The question here is at which pressure the mean nearest-neighbour distance of KLiH2S2 (P-4m2) reaches 1.76 Å, within 0.01 Å. We answer it with PBEsol calculations in ABINIT. The available settings are limited to 0, 4, 8, 12 and 16 GPa.

The first calculation is done at 0 GPa. It comes out at 1.88 Å.

Our current value is too high, and pressure usually brings the atoms closer together. The search therefore moves to 4 GPa, which gives 1.83 Å.

A linear estimate from the last two runs points to about 9.6 GPa. The nearest setting we can use is 8 GPa, and it gives 1.79 Å.

The last two runs, joined by a straight line, put the target at roughly 11.0 GPa. At 12 GPa, the closest setting to that, the result is 1.76 Å.

That meets the target: at 12 GPa the value is 1.76 Å, close enough to 1.76 Å, after four runs in total.